The question was what share of Mn replaced by Nb brings the Debye temperature of Mn3Ge (Pm-3n) to 366.80 K, give or take 6.00 K. I searched for the answer with PET-OMat-S in UPET. Any run I do has to be at one of 0, 66.7, 83.3 and 100 %, as no other settings are possible.

I started at 0 % and got 466.56 K. The value from my first run was too high, and that run had used the last setting available in that direction. That left one side only, so I tried 66.7 % and got 397.60 K. The last two runs, joined by a straight line, point to about 96 %. I went with 100 %, the closest I could do, which gave 351.99 K. A straight line through the last two runs reaches the target at about 89 %. The nearest setting I could use was 83.3 %, and it gave 383.38 K. I could not find a setting within the tolerance. The target, 366.80 K, lies between what I got for 83.3 % and for 100 %, which are next to each other in the list. 100 % is closer, with 351.99 K, and linear interpolation suggests the target would be reached near 92 %.